This search finds the pressure that brings the lattice parameter c of SrZrAl2O6 (P4/mmm) to 7.3095 Å, with a tolerance of 0.0040 Å. All runs were done with rigid-ion Morse in LAMMPS. For this question, the choice is limited to 0, 2, 4, 6 and 8 GPa, since those are the only settings at which runs are possible.

Run 1 is at 0 GPa and yields 7.3969 Å. The current value is too high, and pressure usually shortens the lattice parameters. This points to 2 GPa as the next setting. The run gives 7.3739 Å. Drawing a straight line through the last two results, the target falls at about 7.6 GPa. The nearest setting we can use is 8 GPa. It gives 7.3114 Å. That meets the target: at 8 GPa the value is 7.3114 Å.